## Locating the biaxial strain in the (001) plane at which Si5GeN8 (I-4) reached the desired density

The question was at which biaxial strain in the (001) plane the density of Si5GeN8 (I-4) would reach 3.955 g/cm³, within 0.010 g/cm³. Calculations with PBE in VASP were used to answer it. Only the settings -3, -1.5, 0, +1.5 and +3 % were open to calculation.

Starting at +3 %, the calculation gave 3.732 g/cm³. The value obtained so far was too low. Since stretching a crystal usually lowers its density, the next run used +1.5 %, which gave 3.785 g/cm³. A straight line through the last two runs reached the target at about -3.3 %. The nearest available setting was -3 %, which gave 3.950 g/cm³. With this value inside the tolerance, the search was complete after three runs.